# Finding the right pressure for a chosen density of states near the Fermi level in VCoSe4 (Cmmm)

We look for the pressure that gives VCoSe4 (Cmmm) a density of states near the Fermi level of 0.679 states/eV per atom, within 0.006 states/eV per atom. Each run is an LDA calculation in FLEUR. Runs were possible at a fixed set of settings only. These were 0, 2.5, 5, 7.5 and 10 GPa.

The first run is at 0 GPa. It gives 0.792 states/eV per atom. A value that is too high at an end of the range leaves just one direction to go. So the search moves to 2.5 GPa. This run gives 0.759 states/eV per atom. Draw a straight line through the last two points. It reaches the target near 8.6 GPa. At 7.5 GPa, the nearest option, the result is 0.704 states/eV per atom. A linear estimate from the last two results points to about 9.8 GPa. We run the closest setting, 10 GPa, and get 0.681 states/eV per atom. That meets the target of 0.679 states/eV per atom, so the search is over.